The task is to find a crystal with a band gap of 3.672 eV, within 0.100 eV, among 14 crystals of three elements. The band gap of each candidate is computed separately with PBE in GPAW. These calculations start from structures relaxed with LDA. For all candidates, the mean atomic mass is available beforehand:

```
candidate           mean atomic mass (u)
GaIn3P4 (P-43m)                    67.26
W2MoSi6 (C222)                     70.24
Ta3VO10 (Pm)                       53.84
Fe5Co3Pt2 (P4/mmm)                 84.62
HfWO5 (I4mm)                       63.19
ScAgO2 (R-3m)                      46.21
K2Sn2O3 (R-3m)                     51.94
GaCuSe2 (I-42d)                    72.80
Zn4SeS3 (P-43m)                    54.58
ScGa3O6 (R3)                       35.01
YInAg4 (F-43m)                    105.87
Al8CoNi3 (P4/mmm)                  37.57
YTaO4 (I-4m2)                      55.64
MnSiSb2 (P3m1)                     81.64
```

In earlier results for crystals of three elements, crystals with a higher mean atomic mass mostly have a smaller band gap. This rule, which applies to crystals of three elements, directs the search.

The first run concerns Zn4SeS3 and gives 2.066 eV.

The result is below target, so a lower mean atomic mass is called for. Al8CoNi3 has 37.57 u and comes out at 0.000 eV.

The result for Al8CoNi3 moved away from the target, against the rule of thumb. The mean atomic mass is therefore not the only factor. The search continues. To bring the value up, a crystal with a lower mean atomic mass is chosen: ScGa3O6, at 35.01 u. It gives 3.681 eV.

This crystal is the one sought, and the search ends.